Out of 13 crystals of space group P4/mmm, one with a formation energy of −2.9288 eV/atom is wanted, within 0.0700 eV/atom. The formation energy of each candidate is calculated separately, with PBEsol in VASP. Below is a table of the candidates and their known mean atomic mass.

```json
[
  {"candidate": "LaLuGa2S6", "mean atomic mass (u)": 65},
  {"candidate": "NiHg", "mean atomic mass (u)": 130},
  {"candidate": "BaNaZr2O6", "mean atomic mass (u)": 44},
  {"candidate": "CdSn2PbS4", "mean atomic mass (u)": 86},
  {"candidate": "Lu2NiSiS6", "mean atomic mass (u)": 63},
  {"candidate": "CaPdO2", "mean atomic mass (u)": 45},
  {"candidate": "Mn2PdRu", "mean atomic mass (u)": 79},
  {"candidate": "K2IBr", "mean atomic mass (u)": 71},
  {"candidate": "LaGa5Co", "mean atomic mass (u)": 78},
  {"candidate": "YScP2", "mean atomic mass (u)": 49},
  {"candidate": "Mn2FeNi", "mean atomic mass (u)": 56},
  {"candidate": "NiCu6Pt", "mean atomic mass (u)": 79},
  {"candidate": "NbGa2Ni9", "mean atomic mass (u)": 63}
]
```

Among crystals of space group P4/mmm, a higher mean atomic mass has mostly gone together with a higher formation energy in earlier results, and the search uses this to choose the next candidate.

The first candidate is NiCu6Pt, and its formation energy comes out at −0.0553 eV/atom.

The result is above the target. We therefore move to a crystal with a lower mean atomic mass, namely BaNaZr2O6 (44 u), which gives −2.9267 eV/atom.

The result lies within the tolerance, which makes this the crystal the search set out to find.